### Adjustment of pressure to reach a specified lattice parameter c for AlB3N4 (Imm2)

The pressure required for the lattice parameter c of AlB3N4 (Imm2) to reach 4.6865 Å, within a tolerance of 0.0010 Å, is located by a series of PBE+D3(BJ) runs in VASP. The accessible settings were limited to 0, 2, 4 and 6 GPa, and no intermediate values were considered.

At 2 GPa, a value of 4.6973 Å is obtained. Because pressure usually shortens the lattice parameters and the current value was too high, 4 GPa was chosen for the next run, giving 4.6901 Å.

The direction is confirmed but the distance is too short, so the next run is placed at 6 GPa. It results in 4.6835 Å. No setting meets the tolerance. The neighbouring settings 4 GPa and 6 GPa give results either side of the target of 4.6865 Å, but neither lies close enough. The nearer is 6 GPa, with 4.6835 Å, and a straight line between the two results reaches 4.6865 Å at about 5.1 GPa.